At which pressure does the volume per atom of CuRh2O4 (spinel) reach 10.886 Å³, within 0.020 Å³? Runs with PBEsol in Quantum ESPRESSO answer this. Runs are restricted to 0, 3, 6 and 9 GPa, and the search is confined to these settings.

The search begins at 6 GPa, with a result of 10.566 Å³. It is known that pressure lowers the volume per atom. Because the current value is too low, the next run used 3 GPa and obtained 10.713 Å³. By a straight line through the last two runs, the target lies at about −0.5 GPa. Taking the nearest setting, 0 GPa, the result is 10.886 Å³. That result is within the tolerance, and the search stops after three runs.